We want to find the pressure at which SnTe (rock salt) has a volume per atom of 30.093 Å³, with a tolerance of 0.100 Å³. To do this, we run PBEsol calculations in VASP at several settings. Runs were not possible at arbitrary settings. We could use 0, 1.5, 3 and 6 GPa and no others.

A first run at 0 GPa returns 31.056 Å³. The result so far is too high. Since pressure lowers the volume per atom, the next setting should lie on the side that corrects this, so we ran 1.5 GPa, which gave 30.137 Å³. The value is within the tolerance, which completes the search after two runs.